# Search for the biaxial strain in the (0001) plane that yields a specified maximum zone-centre phonon frequency without LO shift in Li2MoSnO6 (R-3)

For Li2MoSnO6 (R-3), the biaxial strain in the (0001) plane is sought at which a maximum zone-centre phonon frequency without LO shift of 864.43 cm⁻¹ is obtained, with a tolerance of 1.00 cm⁻¹. All runs were carried out with LDA in VASP. Runs are possible at -4.5, -3, -1.5 and 0 % only, and no other settings were considered.

At 0 %, a value of 849.12 cm⁻¹ is obtained. With the first run placed at the extreme setting and its value too low, all remaining candidates lay on one side. Of these, -1.5 % was calculated next and yielded 857.38 cm⁻¹.

Assuming a linear dependence between the last two points, the target would be reached at about -2.8 %. At -3 %, the nearest setting available, 864.88 cm⁻¹ is obtained. The result therefore agrees with the target of 864.43 cm⁻¹ within the tolerance, so no further runs were made. In total, three runs were required.